### GaBiTeSe2 (P3m1): dependence of the lattice parameter c on pressure

Target: a lattice parameter c of 28.00 Å (tolerance 0.03 Å) for GaBiTeSe2 (P3m1), adjusted through the pressure. Method: rev-vdW-DF2, VASP. Calculations are available only at 0, 0.5, 1 and 1.5 GPa.

The first run, at 0 GPa, gives 28.40 Å. The value obtained so far is too high, and pressure usually shortens the lattice parameters. The search therefore moved to 0.5 GPa, where the result is 28.17 Å. A linear estimate based on the last two runs gives about 0.87 GPa. Of the available settings, 1 GPa is closest. It yields 27.98 Å. With this result inside the tolerance, the search is complete. It required three runs.